At which share of Ga replaced by Al does GaN (wurtzite) reach a band gap of 4.158 eV, within 0.100 eV? We settle this with PBE+D3 calculations done in CP2K 2026.2. The crystal structures were relaxed beforehand with PBEsol, a different method from the one used for these values. We can run the calculation at 0, 33.3, 66.7, 83.3 and 100 %, but not at settings between these values.

The search begins at 0 %, with a result of 1.905 eV. The first run already used the setting at the end of the range, and its value came out too low. Only settings on one side remain, so the next run used 33.3 %, which gave 2.692 eV. Drawing a straight line through the last two results puts the target at roughly 95 %. The next run was therefore at 100 %, the nearest available setting, and gives 4.193 eV. The value is within the tolerance, and we stopped the search at this point, after three runs in total.